The aim was to find, among 9 crystals of space group Cc, a crystal with an effective electron mass of 0.18 mₑ within 0.03 mₑ. Calculations used PBE in CP2K 2026.2, one candidate after another. Structural relaxation had been done with PBEsol before these calculations.

The table below lists the band gap of each candidate from earlier calculations.

<table>
<tr><th>candidate</th><th>band gap (eV)</th></tr>
<tr><td>HfSiN2O</td><td>3.8</td></tr>
<tr><td>Cd4SiS6</td><td>1.5</td></tr>
<tr><td>ZrSiN2O</td><td>3.4</td></tr>
<tr><td>SiGeN2O</td><td>3.9</td></tr>
<tr><td>SrGa2O4</td><td>3.0</td></tr>
<tr><td>BaGa2O4</td><td>3.1</td></tr>
<tr><td>AlGaInN3</td><td>1.8</td></tr>
<tr><td>SiSnN2O</td><td>2.5</td></tr>
<tr><td>Al2InN3</td><td>2.1</td></tr>
</table>

We guided the choice by a trend seen in earlier results for crystals of space group Cc. Those with a larger band gap mostly show a larger effective electron mass.

BaGa2O4 was calculated first. It gives 0.36 mₑ. To lower the result, we chose SiSnN2O, whose band gap is smaller (2.5 eV). This gives 0.42 mₑ. The result for SiSnN2O moved away from the target, against the rule of thumb. The band gap is not all that counts. To lower the result, we chose AlGaInN3, whose band gap is smaller (1.8 eV). This gives 0.19 mₑ. This is the crystal that was sought.